## Reaching a set minimum optical phonon frequency in VZn3 (Cu3Au type) by changing the pressure

The question is at which pressure the minimum optical phonon frequency of VZn3 (Cu3Au type) reaches 178.75 cm⁻¹, within 0.80 cm⁻¹. We answer it with LDA calculations in GPAW. The settings we can actually compute are 0, 2, 4 and 8 GPa, and no others.

Run one, at 0 GPa: 162.93 cm⁻¹. The first run used a setting at the end of the range. Its result was too low. Only settings on one side remain. The next run uses 2 GPa. It gives 167.07 cm⁻¹. From the last two runs, a straight line gives about 7.6 GPa. Closest available is 8 GPa, which gives 178.39 cm⁻¹. That is inside the tolerance. No further runs are needed.